Which of these 10 crystals of three elements has a refractive index at 193 nm of 1.32, within 0.05? I calculated the refractive index at 193 nm one candidate at a time with PBEsol in VASP 6.6.1.

We already have the band gap for all candidates from earlier calculations:

```
candidate         structure  band gap (eV)
CaHF                  P-43m           3.57
CoNi6Sn              P4/mmm           0.00
Ag3Au3Sn2            Pmn2_1           0.00
ScB3N4                P-43m           2.78
NbCo2Ag               Pm-3m           0.00
CdCN2                  R-3m           2.27
LiVO3                   R-3           2.58
SrSnO3                 Imma           1.86
RbCdF3     cubic perovskite           3.02
PdPb3O4              I4/mmm           0.00
```

Earlier results for crystals of three elements show that those with a larger band gap mostly have a higher refractive index at 193 nm as well. That guides which candidate to try. The first run is for RbCdF3: 1.77. Too high. Going to a smaller band gap, I picked SrSnO3 (1.86 eV), which gives 2.46. Against the rule of thumb, SrSnO3 moved away from the target. Band gap is a guide, not the whole story. To bring the result down, a crystal with a smaller band gap is needed, and CoNi6Sn, with a band gap of 0.00 eV, gives 1.31. That matches the target of 1.32, and the search is done after three runs.